## Selecting one of the crystals that contain rubidium by its minimum direct gap

Calculations with PBE0 in VASP 6.6.1 are run on 12 crystals that contain rubidium, one after the other, until one has a minimum direct gap of 9.2 eV within 0.3 eV. Structures were taken from an earlier relaxation with PBE.

The table below gives the known mean atomic mass for each candidate.

| candidate | structure | mean atomic mass (u) |
|---|---|---|
| RbIO4 | F-43m | 46.06 |
| RbAsF6 | R-3 | 34.30 |
| Rb3K3Ag2O2 | P4mm | 62.14 |
| RbScF4 | P4/mbm | 34.40 |
| Rb3K3Ag2O2 | P-4m2 | 62.14 |
| Rb3K3Ag2O2 | Pmmm | 62.14 |
| RbAlF4 | P4/mbm | 31.41 |
| RbAu3O2 | P-3m1 | 118.06 |
| RbTlF4 | P4/mbm | 60.97 |
| RbBF4 | P4/mbm | 28.71 |
| RbLaTi2O6 | P4/mmm | 41.61 |
| RbAg3O2 | P-3m1 | 73.51 |

For crystals that contain rubidium, a higher mean atomic mass mostly goes with a smaller minimum direct gap. The choice of candidate follows this.

1. First candidate: Rb3K3Ag2O2 (P4mm). Result: 1.7 eV.
2. The result falls short of the target. We move to RbBF4, with a lower mean atomic mass of 28.71 u, and get 9.0 eV.

This is the crystal sought. The search ends after two runs.